**Tuning the density of CrN (rock salt) by biaxial strain in the (001) plane**

Objective: find the biaxial strain in the (001) plane at which the density of CrN (rock salt) reaches 6.51 g/cm³ within 0.03 g/cm³. Each run is an LDA calculation in Quantum ESPRESSO. Runs are available only at the following settings: -2.4, -1.2, 0, +1.2 and +2.4 %.

At 0 %, the calculated value is 6.76 g/cm³.
Because stretching a crystal usually lowers its density, and the value obtained so far is too high, the search moves to +2.4 %. This run gives 6.50 g/cm³.
The search is terminated: the tolerance is satisfied after two runs.